Finding a target effective electron mass in crystals of space group I-42m

Among 15 crystals of space group I-42m, we look for an effective electron mass of 0.170 mₑ within 0.007 mₑ. Candidates are run one after another, with HSE06 in the unnamed plane-wave code. The table lists the band gap of each candidate from earlier calculations.

| candidate | band gap (eV) |
|---|---|
| Zn2AlAuTe4 | 1.6 |
| Ag2HgSnSe4 | 0.4 |
| Ga4GeSb2Se | 0.6 |
| ZnAl2SiAs4 | 2.0 |
| AlGaIn2S4 | 0.5 |
| Ca2GaAgSe4 | 2.3 |
| Ca2GaAgTe4 | 2.1 |
| Zn2AlAgTe4 | 2.0 |
| Al2CuAgTe4 | 1.5 |
| Al4GeSb2Se | 1.4 |
| Cu2HgGeTe4 | 0.4 |
| GaAgHg2Te4 | 0.6 |
| CdAg2GeTe4 | 0.6 |
| Cu2HgSiS4 | 1.7 |
| Mg2GaAgSe4 | 2.5 |

Among crystals of space group I-42m, band gap and effective electron mass mostly rise together: a larger band gap tends to mean a larger effective electron mass. This guides our choice.

The search begins with Ga4GeSb2Se. The result is 0.043 mₑ.

Too low. Next is Cu2HgSiS4, whose band gap is larger, at 1.7 eV. The result is 0.212 mₑ.

A line through the last two points suggests a band gap of roughly 1.4 eV. Among those left, Al4GeSb2Se is closest at 1.4 eV and gives 0.169 mₑ.

That matches 0.170 mₑ. The search ends after three runs.